This search looks for the share of Nb replaced by Ta that gives Nb2As3P (C2/m) a lattice parameter a of 9.2564 Å ± 0.0030 Å. The runs are made with MACE-MPA-0 in MACE. The available settings are limited to 0, 25, 50, 75 and 100 %.

At 25 %, the first calculation gives 9.2729 Å.

The result lies above the target. The direction is not yet known from a single run. A second run at 0 % gives 9.2566 Å.

This is within the tolerance. The search ends.